NbS (NiAs type): matching a target mean nearest-neighbour distance by adjusting the pressure

For NbS (NiAs type), we look for the pressure at which the mean nearest-neighbour distance comes to 2.520 Å within 0.002 Å. All runs use MS2 and are done in VASP. Runs can be done at 0, 2.5, 5 and 7.5 GPa, but not at any setting in between or beyond.

Our starting point is 5 GPa, which gives 2.511 Å. So far the value is too low. Since pressure usually brings the atoms closer together, the next setting to try is 0 GPa, which gives 2.531 Å. A linear estimate from the last two runs points to about 2.8 GPa. We use 2.5 GPa, the nearest setting we can run, and obtain 2.520 Å. That falls close enough to 2.520 Å, and the search is done.